The aim is to find the biaxial strain in the (10-10) plane at which Co3NiSi8 (R-3m) has a strain normal to the plane of 0.9 %, to within 0.2 %. Calculations use PBE in VASP 6.6.1. Runs are possible only at -2, -1, +1 and +2 %, so the answer is limited to these settings.

The first run, at -2 %, gives 1.9 %.
Setting +1 % is tried next and gives -0.9 %. The choice follows from the last result being too high, since a crystal that is stretched in a plane usually gets thinner across it.
The straight line through the last two results meets the target at roughly -0.9 %. Running at the nearest setting, -1 %, gives 0.9 %.
This is within the tolerance, so the search stops here.